Calculations with Stillinger-Weber, carried out in LAMMPS 22 Jul 2025, are used to find the biaxial strain in the (0001) plane that brings the in-plane stress of Cd4HgTe5 (R3m) to 0.6 GPa, within 0.1 GPa. Of all possible settings, only -1.6, -0.8, +0.8 and +1.6 % are covered by calculations.

Starting at +1.6 % yields 1.2 GPa. The value so far is too high. Since more stretching needs more tensile stress, the next setting is -0.8 %, on the side this points to. It gives -0.6 GPa. A straight line through the last two runs reaches the target at about +0.80 %. The nearest available setting is +0.8 %, which gives 0.6 GPa. Here the result is close enough to 0.6 GPa to fall within the tolerance, which ends the search.

The table below gives every run in the sequence in which it was performed.

| strain (%) | in-plane stress (GPa) |
|---|---|
| 1.6 | 1.2 |
| -0.8 | -0.6 |
| 0.8 | 0.6 |